Calculations with SevenNet-0 in SevenNet are used to find the strain along [100] under uniaxial stress at which Zn4CoCuHg4 (Cmm2) has a mean nearest-neighbour distance of 2.5243 Å, to within 0.0007 Å. The choice is limited to -3.6, -2.4, -1.2 and 0 %, because runs were possible only at these settings.

We start at 0 %, which gives 2.5305 Å. Up to this point the value was too high. It is known that stretching a crystal usually moves its atoms apart, so the search moved to -1.2 % and obtained 2.5264 Å.

This moved toward the target without reaching it, so we go further to -2.4 %, which gives 2.5230 Å. The search ended without a match. Between the adjacent settings -2.4 % and -1.2 % the result passes 2.5243 Å, but neither setting is within the tolerance. The best is -2.4 %, with 2.5230 Å, and a straight line between the two points reaches the target at about -1.9 %.